We look for a formation energy of -0.801 eV/atom, within 0.100 eV/atom, among 12 crystals of space group C2/m. Each candidate is calculated in turn with HSE06 in the unnamed code. Here are the mean nearest-neighbour distances of all candidates, taken from earlier calculations.

| candidate | mean nearest-neighbour distance (Å) |
|---|---|
| ZnCdHgO3 | 2.075 |
| LaGa2Ag3O6 | 2.071 |
| NiCuAg2Sn4 | 2.624 |
| Ti3Pb2O8 | 1.987 |
| Ni2Pt2W | 2.589 |
| Sr4MnCuO6 | 2.075 |
| Ba2SrCaCu4Bi4 | 2.958 |
| MgV2O6 | 1.722 |
| TaCu5 | 2.562 |
| SnPb3Te4 | 3.214 |
| CdPbS2 | 2.709 |
| BaW2O6 | 1.980 |

For crystals of space group C2/m, earlier results suggest that mean nearest-neighbour distance and formation energy rise together: a larger mean nearest-neighbour distance usually means a higher formation energy. This is how the candidates are chosen.

Candidate 1 is Ti3Pb2O8. The calculation gives -2.570 eV/atom.

Below the target. Next is CdPbS2, with a mean nearest-neighbour distance of 2.709 Å, which is larger. The calculation gives -0.589 eV/atom.

A linear estimate through the last two points gives a mean nearest-neighbour distance of about 2.632 Å. The remaining crystal closest to that is NiCuAg2Sn4, at 2.624 Å. It comes out at -0.044 eV/atom.

NiCuAg2Sn4 does not follow the rule of thumb: its result is further from the target. Other factors besides mean nearest-neighbour distance play a part, so we go on. Since the value lies above the target, we take ZnCdHgO3, whose mean nearest-neighbour distance is smaller at 2.075 Å. Its result is -0.868 eV/atom.

This crystal is the one that was looked for, so the search stops here.